For MgZnO2 (Pmmn), the biaxial strain in the (010) plane is varied until the minimum direct gap comes to 2.780 eV within 0.010 eV. Runs use VASP with PBEsol. Calculations can be run at -2, -1, 0, +1 and +2 % and at no other settings.

The search starts at 0 % with a result of 2.827 eV. To find the direction from a result that is too high, a second run is made at +2 %, giving 2.721 eV.

From a straight line through the last two results, the target lies near +0.9 %. At +1 %, the closest available setting, the result is 2.778 eV. This is within the tolerance, so the search ends.

The table below lists all runs described above, in the order in which they were made.

```
strain (%),minimum direct gap (eV)
0,2.827
2,2.721
1,2.778
```